Tuning the in-plane stress of WP2 (Cmc2_1) by biaxial strain in the (001) plane

At which biaxial strain in the (001) plane does the in-plane stress of WP2 (Cmc2_1) reach -6.4 GPa, within 0.9 GPa? I answer this question with calculations using MS-B86bl in VASP. Calculations are available only at the following settings: -2, -1, +1 and +2 %.

The run at -1 %, with which I began, gives -4.4 GPa. It is known that more stretching needs more tensile stress. With the current value too high, this points me towards -2 %, where the result is -8.9 GPa. No setting meets the tolerance. The target of -6.4 GPa lies between the results for -2 % and -1 %, two neighbouring settings, but neither comes close enough. The nearer of the two is -1 %, with -4.4 GPa, and a straight line between the two results reaches the target at about -1.4 %.